# Crystals of the Cu3Au type: selection by maximum zone-centre phonon frequency without LO shift

The aim is to find which of 10 crystals of the Cu3Au type has a maximum zone-centre phonon frequency without LO shift of 298.8 cm⁻¹, within 5.0 cm⁻¹. The maximum zone-centre phonon frequency without LO shift is calculated with PBEsol in the unnamed code, one candidate at a time.

Earlier calculations give the volume per atom of each candidate, as listed in the following table.

| candidate | volume per atom (Å³) |
|---|---|
| PdRu3 | 13.59 |
| Nb3Ag | 17.28 |
| NiPd3 | 13.64 |
| NbCo3 | 11.54 |
| AlPt3 | 14.53 |
| Fe3Au | 12.69 |
| LaZn3 | 20.97 |
| TaPt3 | 15.43 |
| Ni3Ge | 10.95 |
| EuSn3 | 25.68 |

Among crystals of the Cu3Au type, a larger volume per atom has mostly gone with a lower maximum zone-centre phonon frequency without LO shift in earlier results, and the search makes use of this.

The first calculation is made for Nb3Ag and yields 225.1 cm⁻¹.

The value falls short of the target. The next choice is Ni3Ge, which has a smaller volume per atom of 10.95 Å³, and the calculation gives 298.9 cm⁻¹.

This is close enough to the target of 298.8 cm⁻¹, and the search among the crystals ends here.